Which of the 12 crystals that contain calcium has a density of 3.3 g/cm³, within 0.2 g/cm³? To answer this, candidates were calculated one after another with PBE in VASP.

The following table gives the known mean atomic mass of each candidate.

\begin{tabular}{lr}
\hline
candidate & mean atomic mass (u) \\
\hline
Ba2CaZr2HfO9 (Amm2) & 54.6 \\
Ca2FeSbO6 (P2\_1/m) & 35.4 \\
CaMg10Cd (P6/mmm) & 33.0 \\
CaAg2O2 (C2/c) & 57.6 \\
CaLi4B2O6 (Pnnm) & 14.3 \\
Ca2HfSnO6 (I4/m) & 47.3 \\
SrCaZrHfO6 (I-4) & 49.3 \\
CaMgF4 (Pmn2\_1) & 23.4 \\
Ca3LaSi8 (P-4m2) & 40.3 \\
CaSc2HfO6 (R3) & 40.4 \\
Ca3Zn6Bi2As3P (P31m) & 79.1 \\
SrCaHf2O6 (Amm2) & 58.1 \\
\hline
\end{tabular}

The selection relied on a trend seen in earlier results for crystals that contain calcium, in which a higher mean atomic mass usually accompanies a higher density. We began with CaAg2O2, for which the density was calculated to be 5.1 g/cm³. The result lies above the target. The next candidate, Ca3LaSi8, has a lower mean atomic mass (40.3 u) and gave 3.2 g/cm³. As the value lies within the tolerance, this is the crystal sought, found after two runs.